## Adjusting the strain along [001] under uniaxial stress to obtain a target volume per atom for CsCaBr3 (cubic perovskite)

The question addressed here was at which strain along [001] under uniaxial stress the volume per atom of CsCaBr3 (cubic perovskite) would equal 37.14 Å³ to within 0.02 Å³. It was answered with AM05 calculations in Quantum ESPRESSO. The grid of settings comprised -0.5, 0, +0.5 and +1 % only.

The first run, at 0 %, gave 37.28 Å³.

The run so far had given a value that was too high. The next setting, -0.5 %, was taken on the side indicated because stretching a crystal usually gives it more volume. It yielded 37.15 Å³.

The value was within the tolerance, and the search was complete after two runs.